This experiment determines, with PET-OMat-S in UPET, the biaxial strain in the (001) plane at which Ga2PbO4 (Cc) has a volume per atom within 0.03 Å³ of 15.55 Å³. Calculations can be carried out at the following settings only: -1.5, -0.75, 0, +0.75 and +1.5 %.

The first run is made at 0 % and gives 15.84 Å³. The current result is too high. It is known that stretching a crystal usually gives it more volume, so the search moves to -1.5 %, where the value is 15.53 Å³. The value is within the tolerance, which ends the search after two runs. Exactly 15.55 Å³ would, by interpolation, correspond to about -1.403 %.